### How the pressure can be chosen to give InCuO (P4_322) a set change in volume per atom

The question for InCuO (P4_322) is this: at which pressure does its change in volume per atom come to −6.35 %, within 0.30 %? Calculations with MACE-MPA-0 in MACE will tell us. The only settings at which we can run the calculation are 1.5, 3, 4.5 and 6 GPa.

The search opens with a run at 6 GPa, which gives −8.01 %.

A value that is too low at an end of the range tells us which way to go, since settings exist on one side only. The next step is 4.5 GPa, and this run gives −6.51 %. That falls within the tolerance, so no further runs are needed, and the search is complete after two runs.